The target is a density of 7.07 g/cm³ ± 0.05 g/cm³ for InAgSe2 (R-3m). The share of Se replaced by Te is varied, and each setting is evaluated with HSE06 in the unnamed plane-wave code. Of all conceivable settings, runs are possible only at 0, 16.7, 83.3 and 100 %.

At 83.3 %, the first calculation yielded 7.22 g/cm³. The value exceeds the target, and with a single point the direction of change is unknown. A second calculation at 100 % gave 7.28 g/cm³. Joining the last two results by a straight line puts the target at roughly 42 %. At 16.7 %, the nearest available setting, the result was 6.97 g/cm³. Between 16.7 % and 83.3 %, two adjacent settings, the target of 7.07 g/cm³ is crossed, but neither result is close enough to it. The nearest value is 6.97 g/cm³, for 16.7 %. By linear interpolation, the target would be reached at about 43 %.